The aim is to find the biaxial strain in the (001) plane at which the density of Nb2AsP (Imm2) reaches 7.122 g/cm³ within 0.010 g/cm³. Each run uses PBE in VASP. Only the settings -1, 0, +1 and +2 % are available for calculation.

The first run, at 0 %, gives 7.197 g/cm³. The search has so far given a value that is too high. We used the fact that stretching a crystal usually lowers its density to choose the next setting. That setting is +2 %. The result is 7.042 g/cm³.

A straight line through the last two runs reaches the target at about +1.0 %. The nearest available setting is +1 %, which gives 7.121 g/cm³. The deviation from 7.122 g/cm³ is within the tolerance. In total, the search took three runs.